The task was to determine the pressure that brings the band gap of Al3InAs2P2 (R3m) to 1.32 eV within 0.01 eV. I used PBE+D3 in SIESTA for this. The calculations can only be carried out at 0, 1, 2 and 4 GPa, so the answer is limited to these settings.

The calculation at 0 GPa, the first of the series, gave 1.46 eV. With the extreme setting of the first run giving too high a result, every remaining candidate lay on a single side of it. Of these, 1 GPa was tried next, and the calculation returned 1.42 eV. A linear estimate based on the last two runs gives about 3.5 GPa, so I took the nearest available setting, 4 GPa. It gave 1.32 eV. With this result the target is met within the tolerance, after three runs.